Sought among 11 crystals of space group R3m: a minimum direct gap of 0.60 eV, within 0.05 eV. Candidates are calculated one at a time with LDA in SIESTA 5.4.2. Crystal structures relaxed with PBE+D3(BJ) before these calculations. Each candidate with its mean atomic mass, known beforehand:

\begin{tabular}{lr}
\hline
candidate & mean atomic mass (u) \\
\hline
Ga2TeSe & 87 \\
LiInPCl & 47 \\
GaInSeS & 74 \\
SnPbP2 & 97 \\
ScSbTeSe2 & 90 \\
LiInPI & 70 \\
LiInPBr & 58 \\
TaNbMo2O11 & 43 \\
GaInS2 & 62 \\
ZrCl2 & 54 \\
BiSb3Te4Se2 & 124 \\
\hline
\end{tabular}

Previous results for crystals of space group R3m mostly pair a higher mean atomic mass with a smaller minimum direct gap, and candidates are chosen accordingly.

The first candidate, BiSb3Te4Se2, gives 0.17 eV. Since the result falls short, the next pick has a lower mean atomic mass: SnPbP2 at 97 u, yielding 0.61 eV. Close enough to 0.60 eV, so this is the crystal sought.